We look for the share of Ga replaced by Al at which the lattice parameter b of Ga4Sb3P (Amm2) reaches 8.437 Å within 0.002 Å, and answer this with PBEsol calculations in Quantum ESPRESSO 7.5. Only the settings 0, 25, 50 and 75 % are open to calculation.

The search begins at 0 %, where the result is 8.415 Å. A first result below the target at the outermost setting leaves only one direction open. The search therefore turns to 25 % and finds 8.427 Å. A linear estimate from the last two runs places the target near 46 %. We run at 50 %, the closest setting available, and obtain 8.437 Å. With this value inside the tolerance, no further run is needed.